For LaFeO3 (R-3c), runs with PBEsol in VASP 6.6.1 search for the pressure that brings the volume per atom to 10.73 Å³, within 0.03 Å³. Runs are possible only at 0, 4, 8 and 12 GPa.

A first calculation at 4 GPa returns 10.93 Å³. So far the result is too high. Because pressure lowers the volume per atom, the search turns to 12 GPa. The run there gives 10.54 Å³. By a linear estimate, the target lies at about 8.1 GPa. Running at the nearest setting, 8 GPa, yields 10.72 Å³. The target of 10.73 Å³ is met within the tolerance, and the search is complete after three runs.